The question is at which biaxial strain in the (001) plane the density of SrTaP2Cl (Ima2) reaches 5.237 g/cm³, within 0.006 g/cm³. I answer it with PET-OMAD-S calculations in UPET. The available runs cover 0, +1.2, +2.4 and +3.6 %, with nothing in between.

The first run, at 0 %, gives 5.352 g/cm³. So far the value comes out too high. I choose +1.2 % next because stretching a crystal usually lowers its density, and it gives 5.315 g/cm³. The linear estimate from the last two runs puts the target at about +3.7 %. At +3.6 %, the closest setting I can use, the value is 5.234 g/cm³. That is within the tolerance, and the search stops here.

The table below lists all the runs I describe above, in the order I ran them.

| strain (%) | density (g/cm³) |
|---|---|
| 0 | 5.352 |
| 1.2 | 5.315 |
| 3.6 | 5.234 |